At which thickness of a film with (010) faces does the band gap of AlGaPN (Cm) reach 2.6 eV, within 0.1 eV? This section answers the question with PBEsol calculations in Quantum ESPRESSO. Calculations are available only at 3.5, 5.2, 7 and 8.7 Å.

Beginning at 7 Å, the calculation returns 1.0 eV.

This is too low, and a single run does not show which direction raises it, so a second run is made at 3.5 Å. It gives 2.6 eV. This satisfies the tolerance around the target 2.6 eV, and the search concludes after two runs.